## Share of Sc replaced by Al as a control parameter for the mean nearest-neighbour distance of ScN (rock salt)

The aim here is to find the share of Sc replaced by Al at which the mean nearest-neighbour distance of ScN (rock salt) equals 2.166 Å to within 0.010 Å. The calculations use PBE as implemented in SIESTA. Calculations are available only at 0, 25, 50, 75 and 100 %.

The initial run is made at 75 % and gives 2.113 Å.

A value below the target after one run leaves the direction open, so the next run is placed at 25 %. The result is 2.218 Å.

A straight line through the last two runs reaches the target at about 50 %. The nearest available setting is 50 %, which gives 2.167 Å.

This meets the target 2.166 Å within the tolerance, and no further run is needed.